## Setting the band gap of MgTe (rock salt) by share of Te replaced by S

For MgTe (rock salt), the share of Te replaced by S is varied until the band gap lies within 0.100 eV of 2.723 eV. The band gap at each setting is calculated with PBEsol in VASP 6.6.1. Runs are available only at 0, 25, 50, 75 and 100 %.

At 0 %, the starting point, the result is 0.429 eV. The starting run, at the edge of the range, returned a value below the target. This leaves settings on a single side. The run with 25 % follows and yields 0.463 eV. The change was in the right direction but too small. Going further, to 50 %, gives 0.952 eV. The step helped but did not suffice. At 75 %, further along, the result is 1.763 eV. The last step went the right way but not far enough, so the next run is at 100 %. It gives 2.734 eV. The result matches the target of 2.723 eV within the tolerance, so the search stops after five runs.

The following table gives every run in the sequence in which it was carried out.

```
share replaced (%)  band gap (eV)
0                           0.429
25                          0.463
50                          0.952
75                          1.763
100                         2.734
```